We want to find the biaxial strain in its plane at which the film height of PdPtAsI (single layer) reaches 3.50 Å, within 0.01 Å. To answer this, we run PBEsol calculations in VASP. Calculations can be run only at the settings -1, 0, +1 and +2 %.

A first run at +2 % gives a value of 3.44 Å. Since the first run sat at an extreme setting and gave too low a value, only one direction is left to search. The next run used +1 %. It gave 3.49 Å. With this, the target of 3.50 Å is met within the tolerance, and we stop.